Adjusting strain along [001] under uniaxial stress to reach a set uniaxial stress for Ba3Sn2 (P4_32_12)

Calculations with r2SCAN in VASP serve to determine the strain along [001] under uniaxial stress at which Ba3Sn2 (P4_32_12) reaches a uniaxial stress of 0.21 GPa, within 0.05 GPa. Calculations can be carried out only at the following settings: -1, -0.5, +0.5 and +1 %.

At +1 %, the first run gives 0.43 GPa. So far the result is too high, and more stretching needs more tensile stress. This points to −0.5 % as the next setting, which yields −0.24 GPa.

The last two runs, joined by a straight line, put the target near +0.51 %. +0.5 % is the closest available setting and gives 0.22 GPa. This meets the target of 0.21 GPa within the tolerance, and no further runs are needed after three runs.